Suppose we want a crystal with a band gap of 4.383 eV, give or take 0.050 eV, among 10 crystals that contain nitrogen. We calculate the band gap of the candidates one by one with BLYP, using SIESTA. The structures themselves come from an earlier relaxation with PBEsol, not from the method used for the properties. We do not need to calculate the mean atomic mass, because it is already known for all candidates, and the table lists it.

```
candidate  structure  mean atomic mass (u)
AlB4Sb4N         R3m                  57.1
Si3N4         P6_3/m                  20.0
GaIn2N3         P3m1                  56.9
Hf3Ge3N8          R3                  61.8
ZrHfN2         P-6m2                  74.4
AlB3P2N2         R3m                  18.7
ScAlN2          C2/m                  25.0
Sc3Al2N5      I4/mmm                  25.9
Zr4Al2CN       P-31m                  55.6
Ta2WMoN4          Cm                  87.2
```

To choose among the candidates, we relied on a trend seen in earlier results for crystals that contain nitrogen: a higher mean atomic mass mostly goes with a smaller band gap. We start with Zr4Al2CN. Its band gap is 0.000 eV. This is too low, so we next take a crystal with a lower mean atomic mass: Si3N4, whose mean atomic mass is 20.0 u. It gives 4.357 eV. That matches the target of 4.383 eV, and so this crystal is the one sought. The search took two runs in total.